**Which of the crystals of two elements has the wanted minimum direct gap**

The task is to find, among 14 crystals of two elements, a crystal with a minimum direct gap of 4.29 eV. The tolerance is 0.20 eV. The calculations use AM05 in SIESTA, one candidate at a time. Before these calculations, the structures were relaxed with another method. That method was PBEsol.

We know the mean atomic mass of each candidate in advance. The table shows these values.

| candidate | structure | mean atomic mass (u) |
|---|---|---|
| HfO2 | Pca2_1 | 70 |
| Al2O3 | R3m | 20 |
| Ta2O5 | Pmmn | 63 |
| ScN | P6_3/mmc | 29 |
| Ga2O3 | R-3c | 37 |
| Sb3N5 | Cmcm | 54 |
| SiO2 | P3_221 | 20 |
| ZrO2 | Pnma | 41 |
| SiO2 | P6_3/mmc | 20 |
| Si3Ge5 | Pm | 56 |
| Nb2O5 | Pmmn | 38 |
| AlP | wurtzite | 29 |
| Si7Ge5 | Pmm2 | 47 |
| SiO2 | Pna2_1 | 20 |

We use a rule from earlier results for crystals of two elements. In these crystals, the minimum direct gap mostly falls as the mean atomic mass rises. So a higher mean atomic mass points to a smaller minimum direct gap.

First, Sb3N5 is calculated. Its minimum direct gap is 0.16 eV. The result is too low. The search moves to a lower mean atomic mass. The next candidate is Al2O3, at 20 u. It yields 4.13 eV. This is within the tolerance of the target. This crystal is the one we were looking for.